# Matching a required density within crystals that contain antimony

This entry searches 12 crystals that contain antimony for a density of 8.08 g/cm³ within 0.20 g/cm³, calculating one candidate at a time by PBE in VASP.

The table below gives the known mean atomic mass of all candidates.

| candidate | mean atomic mass (u) |
|---|---|
| Al8SbP7 (R3m) | 35 |
| FeSbAsS (P4/nmm) | 71 |
| Sb4Te5Se (C2/m) | 120 |
| Cs3SbAsCl9 (P3m1) | 65 |
| GaIn2SbP2 (I4mm) | 81 |
| InAg9Sb2 (P-6m2) | 111 |
| KSbS2 (C2/c) | 56 |
| AlGaInSb3 (P3m1) | 96 |
| AlIn3Sb4 (Amm2) | 107 |
| In2Au4Pd3Sb3 (P3m1) | 142 |
| In8SbAs6P (Cm) | 95 |
| Li4CuAgSb2 (R3m) | 55 |

The choice is guided by a trend seen earlier for crystals that contain antimony. Where the mean atomic mass is higher, the density is mostly higher as well. For Cs3SbAsCl9, the first candidate, the result is 3.17 g/cm³. That is too low, so I turn to a crystal with a higher mean atomic mass: In2Au4Pd3Sb3, whose mean atomic mass is 142 u. It gives 9.95 g/cm³. From the last two results, a straight line points to a mean atomic mass of about 121 u. I take Sb4Te5Se, whose mean atomic mass of 120 u is the closest remaining, and get 5.99 g/cm³. The search ends without a match. From the results so far and the rule that guided the search, the wanted crystal should have a mean atomic mass between 120 u and 142 u, but none of the untried candidates falls in that range. The closest result was that of In2Au4Pd3Sb3, at 9.95 g/cm³.